### Selection from films that contain oxygen by electron affinity

From 14 films that contain oxygen, a crystal with an electron affinity of 3.297 eV, within 0.100 eV, is to be found. Candidates are calculated singly with PBE in Quantum ESPRESSO. The calculations were based on structures previously relaxed with PBEsol. Earlier calculations give the following values of band gap for the candidates.

| candidate | crystal structure | film | band gap (eV) |
|---|---|---|---|
| Si2SeO3(0001) | – | 7 Å, Se at the surface | 2.41 |
| Si5Se2O8(10-10) | – | 7 Å, Se at the surface | 1.45 |
| TaNO(001) | P2_1/c | 10.2 Å | 1.85 |
| Si2Ge2SbN3O2(100) | – | 10 Å, Sb at the surface | 1.14 |
| MgO(001) | rock salt | 4.2 Å | 3.40 |
| CO2(0001) | P3_221 | 4.6 Å | 5.45 |
| Sc2O3(0001) | P-3m1 | 5.6 Å | 3.97 |
| GeSnO4(010) | Cmmm | 13.1 Å | 1.01 |
| AlPO4(100) | I-4 | 10.1 Å | 3.96 |
| BeO(10-10) | wurtzite | 9.3 Å | 5.65 |
| Y3Al3S2O7(11-20) | – | 8 Å, S at the surface | 3.15 |
| SiO2(0001) | – | 7 Å, O at the surface | 3.68 |
| ZrSiO4(001) | – | 8 Å, O at the surface | 4.17 |
| BaSeO3(010) | P2_1/m | 8.5 Å | 3.61 |

For films that contain oxygen, earlier calculations indicate that the electron affinity is mostly smaller where the band gap is larger. Candidates are selected with this in mind.

The search starts with GeSnO4(010), for which 6.416 eV is obtained. This is too high, so a crystal with a larger band gap is taken next: ZrSiO4(001), with 4.17 eV. It gives 3.210 eV. The search among the crystals ends here, since this one fulfils the condition.